### The biaxial strain in the (111) plane that brings Mg2OsH6 (Fm-3m) to a chosen band gap

At what biaxial strain in the (111) plane does the band gap of Mg2OsH6 (Fm-3m) reach 4.608 eV, within 0.007 eV? Calculations with G0W0@PBE in VASP answer the question. The crystal structures were relaxed beforehand with PBEsol. Runs were possible at a fixed set of values, namely -1.5, 0, +1.5 and +3 %.

A first run at −1.5 % returns 4.682 eV. Starting at one end of the range gave a value above the target. The search can now only go in one direction. It continues with +1.5 %. The result there is 4.608 eV. That counts as a match for 4.608 eV. The search stops after two runs.